Selecting from crystals of two elements on the basis of maximum zone-centre phonon frequency without LO shift

One at a time, 11 crystals of two elements are calculated with MACE-MPA-0 in MACE until one shows a maximum zone-centre phonon frequency without LO shift of 241 cm⁻¹, within 9 cm⁻¹.

Earlier calculations provide the volume per atom for every candidate, as collected in the following table.

```
candidate	structure	volume per atom (Å³)
CoSi	CsCl type	10.405
HgTe	P6_422	32.233
In2O	Pn-3m	22.221
CoNi3	Cu3Au type	10.954
Cu5Mo	R-3c	12.672
TaIr3	Cu3Au type	15.115
VSi2	Fddd	12.563
Fe3Pt5	Pm	14.569
In4Ni	Ccce	23.138
NbAl5	R-3c	15.859
Pb6O	P-31c	27.778
```

For crystals of two elements, earlier results indicate that the maximum zone-centre phonon frequency without LO shift is mostly lower where the volume per atom is larger. The search uses this as a guide. The search starts with Pb6O, which gives 76 cm⁻¹. That is too low, so a crystal with a smaller volume per atom comes next: NbAl5, whose volume per atom is 15.859 Å³. It gives 354 cm⁻¹. On a straight line through the two latest results, the target lies near a volume per atom of 20.704 Å³. Among the remaining candidates, In2O (22.221 Å³) is closest and yields 236 cm⁻¹. The crystal thus meets the target within the tolerance, and the search ended.